This entry looks for a volume per atom of 15.545 Å³, to within 0.400 Å³, among 13 crystals that contain aluminium, calculating one candidate at a time with MACE-MPA-0 in MACE. For guidance, the table gives the known mean atomic mass of every candidate.

| candidate | mean atomic mass (u) |
|---|---|
| Al2In2PN3 (Pm) | 44.6 |
| TiAl3 (P4/mmm) | 32.2 |
| Al3B2Sb2As3 (R3m) | 57.1 |
| Al5GaAg6O12 (P-31m) | 43.5 |
| TiAlCoCu (Pmmm) | 49.3 |
| TiCrAlC (P3m1) | 34.7 |
| AlGaCu2O4 (C2/m) | 36.0 |
| YZr2Al3Ni3 (Imm2) | 58.7 |
| TaNbAl6 (Cmmm) | 54.5 |
| Al2Fe (P4/mmm) | 36.6 |
| Al2InBN4 (P3m1) | 29.5 |
| Sc2AlGa2N5 (R3m) | 32.6 |
| Al3Ga2As2P3 (R3m) | 46.3 |

For crystals that contain aluminium, past results show a higher mean atomic mass usually together with a larger volume per atom. Candidates are picked accordingly. The search starts with YZr2Al3Ni3, whose volume per atom comes out at 16.719 Å³. Too high. Next is TaNbAl6, which has a lower mean atomic mass (54.5 u), giving 15.333 Å³. Close enough to 15.545 Å³. This crystal is the one, found after two runs.